Tuning the lattice parameter c of Sc2GeTe2Se2 (I-4m2) by share of Sc replaced by Sb

Target: a lattice parameter c of 11.768 Å for Sc2GeTe2Se2 (I-4m2), within 0.020 Å. Setting varied: share of Sc replaced by Sb. Method: PBE in VASP. For this question, the choice is limited to 0, 25, 50, 75 and 100 %, since those are the only settings at which runs are possible.

A first calculation at 75 % returns 11.950 Å. The value is above the target. With only one point we cannot tell the direction, so we try 25 %, which gives 11.770 Å. That meets the target within the tolerance, which ends the search after two runs.